### Search over biaxial strain in the (0001) plane for a target strain normal to the plane of Zr2TiC (P6_3/mmc)

This section finds the biaxial strain in the (0001) plane giving Zr2TiC (P6_3/mmc) a strain normal to the plane of 0.5 %, within 0.1 %, using PET-OMat-S calculations in UPET 0.3.1. Runs exist for -1.6, -0.8, +0.8 and +1.6 % only. Other settings are not covered.

At +0.8 %, the first calculation yields −0.4 %. The current value is too low. Since a crystal that is stretched in a plane usually gets thinner across it, the next setting is −1.6 %, which gives 1.1 %. From the last two points, a straight line predicts the target at about −0.64 %. Running at −0.8 %, the nearest available value, gives 0.5 %. This value meets the target within the tolerance, and the search is finished after three runs.

All runs, in chronological order:

| strain (%) | normal strain (%) |
|---|---|
| 0.8 | −0.4 |
| −1.6 | 1.1 |
| −0.8 | 0.5 |